Problem: at which strain along [110] under uniaxial stress does the transverse strain of Ti3NbCo8 (P-4m2) reach 0.28 %, within 0.06 %? We answer this with PET-OMat-S calculations in UPET 0.3.1. Calculations are available only at the following settings: -2, -1, +1 and +2 %.

A first calculation at +1 % returns -0.30 %. Physics tells us that a crystal that is stretched in one direction usually shrinks across it. With the current value too low, the search moves to -2 %, which gives 0.65 %. A straight line through the last two runs reaches the target at about -0.8 %. The nearest available setting is -1 %, which gives 0.32 %. With this result inside the tolerance, the search ends after three runs.